Target: formation energy equal to -0.44 eV/atom within 0.04 eV/atom, among 12 crystals that contain aluminium. Method PBE, code ABINIT, one candidate per run. Mean atomic mass is available for all candidates beforehand:

| candidate | mean atomic mass (u) |
|---|---|
| Ti4Al2BiSb (Pmmm) | 72.0 |
| Al4AsP3 (Cm) | 34.5 |
| Al2BP3 (Pm) | 26.3 |
| AlGaIn2N4 (P3m1) | 47.8 |
| AlAg (WC type) | 67.4 |
| AlGaBiAs (Pmm2) | 95.2 |
| AlAuO2 (R-3m) | 64.0 |
| ScAl2GaN4 (Pm) | 28.1 |
| TiAl2Ag (Heusler) | 52.4 |
| Al3GaB2N6 (Cm) | 21.4 |
| Al10WMo (P312) | 45.8 |
| Al3Ga3Sb3As2P (P31c) | 69.7 |

The choice is guided by earlier results for crystals that contain aluminium, where a higher mean atomic mass mostly came with a higher formation energy.

AlAg first: -0.05 eV/atom. Too high, so next a crystal with a lower mean atomic mass: TiAl2Ag (52.4 u), which gives -0.07 eV/atom. Since the value is too high, a lower mean atomic mass is needed. Al4AsP3, with 34.5 u, gives -0.59 eV/atom. A straight line through the last two results puts the target at a mean atomic mass of about 39.7 u. The closest remaining candidate is Al10WMo (45.8 u), which gives -0.20 eV/atom. Nothing found. Going by the data collected and the rule the search follows, the window for mean atomic mass is 34.5 u to 45.8 u, and no remaining candidate sits inside it. The nearest value came from Al4AsP3: -0.59 eV/atom.